Finding the biaxial strain in the (001) plane that gives Al3GaAs2P2 (Pm) the wanted mean nearest-neighbour distance

Question: at which biaxial strain in the (001) plane does Al3GaAs2P2 (Pm) reach a mean nearest-neighbour distance of 2.418 Å, to within 0.001 Å? The answer comes from PET-OMat-S calculations run in UPET 0.3.1. The available runs cover -1, 0, +1 and +2 %, and nothing in between or beyond.

We start at 0 %, which gives 2.405 Å. The value so far is too low. Since stretching a crystal usually moves its atoms apart, the next setting to try is +1 %, which gives 2.414 Å.

The last step went the right way but not far enough, so the next run goes further, to +2 %. It gives 2.420 Å. No setting hits the target of 2.418 Å. The results for +1 % and +2 %, which are neighbours, lie on either side of it, but neither is within the tolerance. The closer of the two is +2 %, with 2.420 Å. A straight line between the two results reaches the target at about +1.7 %.